The question is which of 13 point defects in crystals that contain aluminium has a maximum gap near the Fermi level of 1.13 eV, to within 0.09 eV. We answer it with PBE calculations in the unnamed code, one candidate at a time.

For each candidate, the distance to the site's neighbours is known from earlier calculations and appears in the table below.

| candidate | crystal structure | defect | mean distance to neighbours (Å) |
|---|---|---|---|
| Sr4TaAlO8 | C2/m | 6.25% N | 2.04 |
| AlInP2 | P-4m2 | Ga-doped, cell of 32 atoms | 2.41 |
| AlGa5N6 | P3m1 | Pb-doped, cell of 48 atoms | 2.22 |
| Al2AsP | P-4m2 | Zn-doped, cell of 32 atoms | 2.41 |
| Be2Al3GaO8 | Pm | Ge-doped, cell of 42 atoms | 1.89 |
| Al2GaInAsP3 | Cm | Zn-doped, cell of 48 atoms | 2.40 |
| Al5Sb2As2P | Cm | Ge-doped, cell of 30 atoms | 2.49 |
| Al2In5AsP6 | Imm2 | Zn-doped, cell of 28 atoms | 2.43 |
| Al2GaInO6 | Cm | Zn-doped, cell of 30 atoms | 2.19 |
| Al2InSb3 | Cm | Mg-doped, cell of 24 atoms | 2.80 |
| Al2HgS4 | P-42m | 12.5% Cl | 2.70 |
| ScAlIn2N4 | P-42m | 6.25% Cd | 2.25 |
| ScAlO3 | R32 | N-doped, cell of 40 atoms | 2.05 |

In earlier results for point defects in crystals that contain aluminium, the maximum gap near the Fermi level is mostly smaller where the distance to the site's neighbours is larger. This guides which candidate we examine next.

We start with Ge-doped Al5Sb2As2P, whose maximum gap near the Fermi level comes out at 0.70 eV.

The value falls short of the target, and we choose Zn-doped Al2GaInAsP3, whose distance to the site's neighbours is smaller at 2.40 Å. It gives 1.16 eV.

This crystal is the one sought, and the search ends.